## Searching crystals of three elements for a target minimum direct gap

We look for a crystal among 15 crystals of three elements with a minimum direct gap of 6.83 eV. A result within 0.10 eV counts. Each candidate is calculated on its own with PBE0@PBE in GPAW. The structures used here come from an earlier relaxation with r2SCAN+D3(BJ).

For each candidate, the mean atomic mass is known in advance. The values are listed here.

```
candidate   structure  mean atomic mass (u)
TeH2O4     P2_12_12_1                  27.7
GeSnO3           C2/m                  47.9
BiTeI          P6_3mc                 154.5
Ga2SeS          P-6m2                  62.6
AuBiCl4          Cmmm                  91.3
ZnSn5O6          P4mm                  62.9
MgSn5O6            Cm                  59.5
In2TeSe           R3m                 109.1
Al2TeSe          P3m1                  65.1
SnPbI6             R3                 135.9
AuBiF4           Cmmm                  80.3
Hg2SO4           P2/c                  71.0
Ga2SeS            R3m                  62.6
Ge2CO2          I-4m2                  37.9
Mg3H4O5         P-3m1                  13.1
```

For crystals of three elements, earlier results show that the mean atomic mass and the minimum direct gap mostly move in opposite ways. So a higher mean atomic mass points to a smaller minimum direct gap. I chose candidates with this in mind.

For ZnSn5O6, the first candidate, we get 2.68 eV.

Since the result is too low, we look for a lower mean atomic mass. Mg3H4O5 has 13.1 u. Its result is 6.79 eV.

This is within the tolerance. So this crystal is the one, found after two runs.